Using PBE in the unnamed code, we calculate the mean nearest-neighbour distance of Si4Ge3Sn (P3m1) at several settings of the share of Ge replaced by C, looking for the one that gives 2.10 Å within 0.02 Å. Runs are available at 0, 33.3, 66.7, 83.3 and 100 % and at no other settings.

We start at 0 % and get 2.45 Å.

The value from the first run, made at the end of the range, is too high. The remaining settings all lie on one side, so 66.7 % comes next. It yields 2.09 Å.

This is within the tolerance of the target, so the search ends here after two runs.